How thickness of a film with (10-10) faces controls the surface energy of AlAs (wurtzite)

At what thickness of a film with (10-10) faces does the surface energy of AlAs (wurtzite) reach 0.613 J/m², within 0.007 J/m²? Calculations with r2SCAN in GPAW 26.7.0 answer this. For this search, the available settings are 3.5, 7, 10.5 and 14 Å. Values in between cannot be calculated.

The search begins at 14 Å, with a result of 0.760 J/m².

Because the first run sat at the end of the range and came out too high, only one side can be searched. 10.5 Å is tried next. It yields 0.757 J/m².

Right direction, too short a step. We go on to 3.5 Å and get 0.611 J/m².

It meets the tolerance. In total the search took three runs.